**Mean nearest-neighbour distance across crystals that contain gallium: progress toward a match**

We have been working through 11 crystals that contain gallium to find one with a mean nearest-neighbour distance of 2.071 Å, within 0.020 Å, by calculating the mean nearest-neighbour distance of each candidate in turn with PBE+D3 in CP2K 2026.2. Below, each candidate appears with its mean atomic mass, which was available from the outset.

```json
[
  {"candidate": "AlGa2SbAs2 (Cm)", "mean atomic mass (u)": 73.0},
  {"candidate": "Ga4Sb3P (P-43m)", "mean atomic mass (u)": 84.4},
  {"candidate": "Al5GaAsPN4 (P3)", "mean atomic mass (u)": 30.5},
  {"candidate": "Al3GaAs2P2 (R3m)", "mean atomic mass (u)": 45.3},
  {"candidate": "Ga4In2AsN5 (Cm)", "mean atomic mass (u)": 54.5},
  {"candidate": "AlGa3O6 (R3)", "mean atomic mass (u)": 33.2},
  {"candidate": "Al4GaInN6 (Cm)", "mean atomic mass (u)": 31.4},
  {"candidate": "LuAlGaInO6 (Cm)", "mean atomic mass (u)": 48.2},
  {"candidate": "Al2GaAs3 (P3m1)", "mean atomic mass (u)": 58.1},
  {"candidate": "AlGaPN (P3m1)", "mean atomic mass (u)": 35.4},
  {"candidate": "AlGa2As3 (Imm2)", "mean atomic mass (u)": 65.2}
]
```

For crystals that contain gallium, previous results indicate that the mean nearest-neighbour distance tends to be larger where the mean atomic mass is higher, and the choice of the next candidate followed this trend. A first calculation, for Al3GaAs2P2, yielded a mean nearest-neighbour distance of 2.401 Å. That was higher than wanted, so the search continued with Al5GaAsPN4, which has a lower mean atomic mass at 30.5 u. Its result was 1.985 Å. The last two results, joined by a straight line, suggest a mean atomic mass of about 33.6 u. The nearest remaining candidate is AlGa3O6 (33.2 u), for which we found 1.920 Å. Contrary to the trend we had relied on, AlGa3O6 moved the result away from the target, which tells us that more than the mean atomic mass is at work. We went on with the search. Since the value lay below the target, the next candidate was AlGaPN, which has a higher mean atomic mass of 35.4 u, and its calculation returned 2.076 Å. With this result the sought crystal had been found, and no further candidates were examined.